## Finding a target defect formation energy within point defects in crystals that contain antimony

Here I try to find, out of 9 point defects in crystals that contain antimony, one whose defect formation energy is 2.7 eV within 0.2 eV. Each candidate is calculated separately with PBEsol in VASP 6.6.1.

Earlier calculations provide the maximum shift of a host atom for each candidate, as follows.

| candidate | crystal structure | defect | max. shift of a host atom (Å) |
|---|---|---|---|
| Al5Sb3As2 | I-4m2 | Sb interstitial, cell of 31 atoms | 1.823 |
| GeSb2Te2Se2 | R-3m | Se-on-Te antisite, cell of 28 atoms | 0.065 |
| InSbTe3 | – | Te vacancy (next to 3 In and 3 Sb), sheet, cell of 19 atoms | 0.374 |
| Al5SbAs3P | Cm | Al vacancy (next to 2 As and 2 P), cell of 29 atoms | 0.368 |
| BiSb3Te3Se3 | – | Se-on-Te antisite (site 3 of 3), sheet, cell of 20 atoms | 0.039 |
| SrAg4SbAs | R3m | As vacancy, cell of 27 atoms | 2.008 |
| AlIn2Sb2As | P3m1 | In-on-Sb antisite (next to 3 Al and 1 In), cell of 24 atoms | 0.096 |
| GaIn2Sb3 | P3m1 | Cu interstitial, cell of 25 atoms | 0.095 |
| Y2CuAuSb4 | P-4m2 | Cu-on-Y antisite, cell of 32 atoms | 0.232 |

In earlier results for point defects in crystals that contain antimony, the defect formation energy mostly rises with the maximum shift of a host atom, so a larger maximum shift of a host atom points to a higher defect formation energy. I picked candidates on that basis. Starting with the Cu-on-Y antisite in Y2CuAuSb4, I obtain a defect formation energy of 3.9 eV. The result is too high. I move to a smaller maximum shift of a host atom and try the Se-on-Te antisite in GeSb2Te2Se2 (0.065 Å), which gives 0.0 eV. Drawing a straight line through the last two results, I expect the target at a maximum shift of a host atom of about 0.181 Å. The In-on-Sb antisite in AlIn2Sb2As, with 0.096 Å, is nearest and gives 1.7 eV. The search ends here with no match. Judging by what I have computed and by the rule I followed, the maximum shift of a host atom should lie between 0.096 Å and 0.232 Å. Among the candidates I have not yet tried, none lies there. Of all the crystals I did compute, the In-on-Sb antisite in AlIn2Sb2As came closest, with 1.7 eV.